## Adjusting biaxial strain in the (0001) plane to reach a chosen mean nearest-neighbour distance for Ga3AsP2 (P3m1)

For Ga3AsP2 (P3m1), at which biaxial strain in the (0001) plane does the mean nearest-neighbour distance come to 2.3622 Å within 0.0010 Å? This is settled by PET-OMAD-S calculations in UPET. The set-up allows -2.25, -1.5, -0.75 and 0 % only, so any answer has to come from one of these.

The first run, at 0 %, gives 2.3673 Å. Because stretching a crystal usually moves its atoms apart, and the current value is too high, -1.5 % is the setting to try next. It gives 2.3553 Å.

By a linear estimate the target sits at about -0.64 %, so the next run is at the nearest available setting, -0.75 %. Result: 2.3625 Å. This meets the target of 2.3622 Å to within the tolerance, and the search ends.